Tuning the density of states near the Fermi level of AlAs (rock salt) through the share of As replaced by Sb

We want the share of As replaced by Sb at which AlAs (rock salt) has a density of states near the Fermi level of 0.413 states/eV per atom, give or take 0.006 states/eV per atom. To find it we run LDA calculations with CP2K 2026.2. Now, runs can be done at 0, 25, 50 and 100 %, but not at any other setting.

First we try 100 %. That gives 0.487 states/eV per atom. The first run lay at the limit of the available settings, and its value is too high. Of the settings left, 50 % is taken next. The result is 0.441 states/eV per atom. A straight line through the last two runs reaches the target at about 20 %. The nearest setting we can use is 25 %, and it gives 0.412 states/eV per atom. This lands close enough to 0.413 states/eV per atom, so we are done after three runs.